Finding the biaxial strain in the (0001) plane that gives LiNbS3 (R3c) a chosen volume per atom

Calculations with r2SCAN in the unnamed plane-wave code are used to find the biaxial strain in the (0001) plane at which LiNbS3 (R3c) has a volume per atom of 18.4 Å³. A deviation of up to 0.1 Å³ is accepted. The available settings are -4.5, -3, -1.5 and 0 %, and no others can be run.

At −1.5 %, the first value is 19.2 Å³. The current result is too high, and stretching a crystal usually gives it more volume. The search therefore continues with −3 %, which gives 18.8 Å³. By a linear estimate from the last two runs, the target lies at about −4.5 %. The next run uses the nearest setting, −4.5 %, and gives 18.4 Å³. This is within the tolerance, and the search ends after three runs.

All runs are collected here in the order they were carried out.

| strain (%) | volume per atom (Å³) |
|---|---|
| −1.5 | 19.2 |
| −3 | 18.8 |
| −4.5 | 18.4 |